So for C (diamond), we're looking for the share of C replaced by Si where the shear modulus comes out at 435 GPa, within 40 GPa. The runs are PBEsol, done in VASP 6.6.1. We can't pick any setting we like. We can run at 0, 12.5, 50, 87.5 and 100 %, and only there.

The first run is at 100 %, and it gives 62 GPa. The first run used the extreme setting. Its value came out too low. That leaves one direction. We try 50 % and get 187 GPa. Still short of the target. We go further, to 12.5 %. There it's 342 GPa. Right direction, too small a step. Next is 0 %. Result: 527 GPa. No setting hits the target. 435 GPa falls between the results of 0 % and 12.5 %, which are neighbours. Both miss the tolerance. 0 % comes closest, at 527 GPa. Drawing a line between them, we would hit the target near 6 %.